The objective was a work function of 4.208 eV (tolerance 0.020 eV) for HfTiSi2 (Pmn2_1), adjusted through the thickness of a film with (100) faces. Runs were done in the unnamed code with PBEsol. Runs were restricted to 3.7, 5.5, 7.4 and 9.2 Å.

The starting point was 7.4 Å. The result was 3.835 eV. Too low. A further run at 9.2 Å was made to establish the direction and returned 3.781 eV. The last step went the wrong way, so the next run was at 5.5 Å, on the other side. It gave 4.006 eV. The result moved toward the target without reaching it. The search continued to 3.7 Å, which gave 4.209 eV. The tolerance was met, and the search ended here.

The runs described above are listed below in the order in which they were carried out.

```
thickness (Å)  work function (eV)
7.4                         3.835
9.2                         3.781
5.5                         4.006
3.7                         4.209
```